The aim is to find, among 13 crystals that contain hafnium, one with a formation energy of -2.8018 eV/atom to within 0.1000 eV/atom. Each candidate was calculated in turn with PBE in VASP 6.6.1.

From earlier calculations, the candidates have the following volumes per atom:

<table>
<tr><th>candidate</th><th>structure</th><th>volume per atom (Å³)</th></tr>
<tr><td>ZrHf</td><td>WC type</td><td>22.92</td></tr>
<tr><td>Hf3TaNbMn</td><td>R3m</td><td>19.18</td></tr>
<tr><td>Zr2HfNbO8</td><td>I-42m</td><td>11.36</td></tr>
<tr><td>Hf2CN</td><td>R-3m</td><td>12.12</td></tr>
<tr><td>Hf6Ga16Co7</td><td>Fm-3m</td><td>14.99</td></tr>
<tr><td>HfTi2WO8</td><td>Pmmm</td><td>11.51</td></tr>
<tr><td>HfSn3F10</td><td>Pmmm</td><td>14.02</td></tr>
<tr><td>BaSrHfNbO6</td><td>F-43m</td><td>14.07</td></tr>
<tr><td>Hf2FeCo3</td><td>P6_3/mmc</td><td>13.69</td></tr>
<tr><td>Hf2Co2Sn</td><td>P4/mbm</td><td>16.71</td></tr>
<tr><td>Hf2TiVO8</td><td>Cm</td><td>13.41</td></tr>
<tr><td>Hf2SiGeO8</td><td>Imm2</td><td>10.85</td></tr>
<tr><td>ZrHfSi3</td><td>Cc</td><td>16.48</td></tr>
</table>

Going by earlier results for crystals that contain hafnium, candidates with a larger volume per atom should mostly have a higher formation energy, so the choice is made on that basis. The search starts with Hf2CN, giving -1.4492 eV/atom. The value is too high, so the next candidate, Hf2SiGeO8, has a smaller volume per atom (10.85 Å³). It yields -2.7081 eV/atom. This crystal matches the target of -2.8018 eV/atom, and the search stops.